# Tuning the density of states near the Fermi level of Al2Ni2CuRu (P-4m2) by pressure

For Al2Ni2CuRu (P-4m2), the density of states near the Fermi level should reach 0.84 states/eV per atom, give or take 0.01 states/eV per atom. The setting varied is the pressure, and each run uses PBE in SIESTA. Runs are available only at the following settings: 0, 5, 10 and 20 GPa.

A first run at 0 GPa yields 0.90 states/eV per atom. A first run at the edge of the range gave too high a value. There is nothing further out to try, so the search moves inward to 5 GPa, which yields 0.87 states/eV per atom. From a straight line through the two latest results, the target should be reached at roughly 10.0 GPa. At 10 GPa, the nearest setting available, the result is 0.84 states/eV per atom. That is within the tolerance of the target, so the search ends after three runs in total.